The biaxial strain in the (001) plane required for InP (zinc blende) to have a minimum direct gap of 0.36 eV, within a tolerance of 0.01 eV, is found through a series of PBE calculations in GPAW. Runs can be carried out at -1, -0.5, 0, +0.5 and +1 %, and at no other setting.

The search begins at -0.5 %, where the result is 0.48 eV. The value is above the target, but one result cannot show how the setting should change. A second run at -1 % gives 0.49 eV. Reversing the direction of the last step, the next run at 0 % gives 0.47 eV. The last step did not go far enough, so +0.5 % follows, with a result of 0.42 eV. Following a straight line through the two latest results leads to about +1.10 %. The nearest setting, +1 %, produces 0.36 eV. The target of 0.36 eV is thereby met within the tolerance, and the search ends after five runs.

The runs described above are listed below in the order in which they were performed.

```
strain (%),minimum direct gap (eV)
-0.5,0.48
-1,0.49
0,0.47
0.5,0.42
1,0.36
```